The target is a uniaxial stress of 1.01 GPa for Sr5Sb3O12 (P-1), within 0.20 GPa, and the setting to find is the strain along [010] under uniaxial stress. The runs used MACE-MPA-0 in MACE. The setup allows runs at -1.6, -0.8, +0.8 and +1.6 % and at no other settings.

I started at +1.6 %, which gives 2.09 GPa.
The value so far is too high. Since more stretching needs more tensile stress, the next run was -0.8 %, which gave -1.05 GPa.
A straight line through the last two runs reaches the target at about +0.77 %. The nearest available setting is +0.8 %, which gives 1.04 GPa.
That is close enough to 1.01 GPa, so no further runs are needed.